### As2Te3 (C2/m): determination of the number of layers required for a specified minimum direct gap

The aim is to establish, by PBEsol+D3 calculations in SIESTA, the number of layers at which the minimum direct gap of As2Te3 (C2/m) equals 0.88 eV to within 0.02 eV. Relaxed structures from PBE+D3(BJ) served as the starting point for these calculations. For this study, calculations are possible at 1, 2, 3 and 4 layers and at no other setting.

The first run, at 3 layers, gives 0.55 eV. This is too low, and a single run does not show which way to go, so a second run was made at 1 layer. It gives 0.87 eV. This is within tolerance of the target, so the search ends after two runs.